# Selecting from crystals of two elements by target Drude plasma energy

The aim is to find, among 13 crystals of two elements, one with a Drude plasma energy of 6.4 eV, to within 0.2 eV. The Drude plasma energy is calculated with PBEsol in VASP, one candidate at a time. The Fermi velocity of each candidate, from earlier calculations, is listed below.

```
candidate            mean Fermi velocity (×10⁵ m/s)
InHg (R-3m)                                   12.76
YIn3 (Cu3Au type)                              7.25
TiMo3 (P4/mmm)                                 5.92
Pt3Re (I4/mmm)                                 5.20
AlAg (P4/mmm)                                  9.20
Ir2N (antifluorite)                            5.60
BaZn (CsCl type)                               6.35
AlNi (P4/nmm)                                  5.01
NbZn3 (Cu3Au type)                             5.58
InBi (P4/mmm)                                  9.79
GaNi3 (Cu3Au type)                             2.33
NbC (Cmcm)                                     5.59
FeCo (WC type)                                 2.54
```

Among crystals of two elements, a higher Fermi velocity has mostly gone with a higher Drude plasma energy in earlier results. The choice follows this. Candidate one is NbZn3: 4.6 eV. That is too low. The next candidate has a higher Fermi velocity: AlAg (9.20 ×10⁵ m/s), which gives 8.4 eV. Drawing a straight line through the last two points gives a Fermi velocity of roughly 7.29 ×10⁵ m/s. Nearest among the rest is YIn3 (7.25 ×10⁵ m/s), yielding 6.4 eV. That matches the target of 6.4 eV within the tolerance, so this is the crystal looked for, found after three runs.